The question here is which of 16 crystals of three elements has an effective electron mass of 0.16 mₑ, within 0.01 mₑ. The effective electron mass is calculated for one candidate at a time with PBE+D3 in SIESTA. Prior to the calculations reported here, each structure was relaxed with PBE.

From earlier calculations, the minimum direct gap is available for every candidate. These values appear in the table that follows.

| candidate | structure | minimum direct gap (eV) |
|---|---|---|
| LaAl3O6 | R3 | 4.60 |
| Cs2BrCl | C2/m | 4.50 |
| Sn2Bi2O7 | Fd-3m | 2.84 |
| AlInO3 | R3c | 2.26 |
| LuAl3O6 | R3 | 4.97 |
| Si3Ge3N8 | Cc | 3.22 |
| ZnSiS3 | R3c | 0.50 |
| Mg4CdO5 | Immm | 2.65 |
| MgZn5O6 | Cm | 1.25 |
| AlGaO3 | R3c | 3.66 |
| SnSiO4 | P-42_1m | 1.53 |
| Al3As2P | P3m1 | 2.16 |
| AlGa4P5 | I-4 | 2.09 |
| Mg3B2Se6 | Pnnm | 1.49 |
| InB2P3 | R3 | 0.76 |
| Ga3In4P7 | R3m | 0.61 |

Earlier results for crystals of three elements show that those with a larger minimum direct gap mostly have a larger effective electron mass. This guides the choice among the candidates. A first calculation for Cs2BrCl yields 0.39 mₑ. To bring the value down, the next candidate is AlGa4P5, whose minimum direct gap is smaller at 2.09 eV. The result is 0.33 mₑ. With the value too high, ZnSiS3 follows, having a smaller minimum direct gap of 0.50 eV. It gives 0.16 mₑ. Since the result is close enough to the target of 0.16 mₑ, this is the crystal sought, found after three runs.